Task: find the biaxial strain in its plane at which the minimum direct gap of ZrSeS (single layer) reaches 2.080 eV, within 0.005 eV. Calculations use HSE06 in VASP 6.6.1. The crystal structures were relaxed with PBEsol beforehand. Calculations are restricted to the settings 0, +1, +2 and +3 %.

At 0 %, the first calculation yields 2.045 eV.

With +1 %, the next run gives 2.079 eV. This follows from the first run, which used the outermost setting and returned a value that was too low, so only one side of the range was left to search.

The search ends here, since the result is close enough to the target. Total: two runs.